The question here is which of 10 crystals of four elements has a band gap of 0.99 eV, within 0.04 eV. The band gap is calculated with rSCAN in GPAW 26.7.0, one candidate at a time. The structures used here are not relaxed with the same method. They were relaxed earlier with PBE+D3(BJ). Before the search, we already know the mean atomic mass of each candidate, as listed below.

| candidate | structure | mean atomic mass (u) |
|---|---|---|
| NbWSe2S2 | P3m1 | 83.13 |
| SiGe3C2O4 | C2 | 33.40 |
| In4TeSe2S | P3m1 | 97.11 |
| WMoP2I2 | P-6m2 | 99.26 |
| ScVTe2Se2 | P-6m2 | 84.84 |
| WMoSe2S2 | P-3m1 | 83.64 |
| Al4TeSe2S | P3m1 | 53.19 |
| Ga2B2SbN3 | Pmm2 | 40.61 |
| TaBiSe2S2 | Cm | 102.00 |
| Ga4TeSe2S | P3m1 | 74.56 |

For crystals of four elements, earlier results suggest that a higher mean atomic mass usually comes with a smaller band gap, and the search follows this.

1. The first candidate is In4TeSe2S, whose band gap comes out at 0.53 eV.
2. The value lies below the target. The next candidate, NbWSe2S2, has a lower mean atomic mass of 83.13 u and yields 0.00 eV.
3. With NbWSe2S2 the value moved the wrong way, despite its mean atomic mass. Other factors matter too, and the search goes on. Since the value falls short of the target, Al4TeSe2S was taken next because of its lower mean atomic mass of 53.19 u. The result is 0.96 eV.

This crystal is the one the search was for. It took three runs to find it.